We look for the share of Nb replaced by Ta that brings the density of states near the Fermi level of Nb (bcc) to 1.338 states/eV per atom, with a tolerance of 0.005 states/eV per atom. The calculations use r2SCAN as implemented in VASP. Runs can be carried out at 0, 25, 50, 75 and 100 % but not in between or beyond these settings.

Our first run is at 0 % and gives 1.355 states/eV per atom.

Next came 25 %, which gave 1.338 states/eV per atom. It was chosen because the first run, made at the outermost setting, had produced a value that was too high, leaving only the settings on one side.

That is within the tolerance, so the search stops here.